**Search for the biaxial strain in the (0001) plane that gives ZnCdO2 (P3m1) a target strain normal to the plane**

The question is at which biaxial strain in the (0001) plane the strain normal to the plane of ZnCdO2 (P3m1) reaches 1.8 %, within 0.2 %. Calculations with PBE in SIESTA 5.4.2 answer it. The set of accessible settings is limited to -2.4, -1.2, +1.2 and +2.4 %.

At +1.2 %, the first run gives −1.2 %.

The current value is too low. It is known that a crystal that is stretched in a plane usually gets thinner across it. The next setting is chosen on that basis. The run uses −1.2 %. It gives 1.1 %.

A linear estimate from the last two runs gives about −1.9 %. The closest setting available is −2.4 %. The run there gives 2.2 %.

Between −2.4 % and −1.2 % there is no further setting. Their results enclose the target of 1.8 %. Each result is outside the tolerance. The nearest is −2.4 %. It gives 2.2 %. The target would be reached at about −2.0 % on a straight line.